This entry seeks the biaxial strain in the (110) plane at which Mn2ZnTe4 (spinel) has a density of 5.897 g/cm³. A deviation of 0.008 g/cm³ is accepted. The runs use PBE in GPAW 26.7.0. Runs are available only at the following settings: -0.8, 0, +0.8 and +1.6 %.

At −0.8 % the result is 6.055 g/cm³. The value so far is too high. It is known that stretching a crystal usually lowers its density. The next setting is chosen on the side this points to. That setting is 0 %. It gives 6.002 g/cm³. The last two runs define a straight line. It meets the target at about +1.58 %. At +1.6 %, the nearest setting, the value is 5.900 g/cm³. The tolerance is met. The search is complete after three runs.

All runs described above appear in the following table. They are given in the order of execution.

```
strain (%)  density (g/cm³)
−0.8                  6.055
0                     6.002
1.6                   5.900
```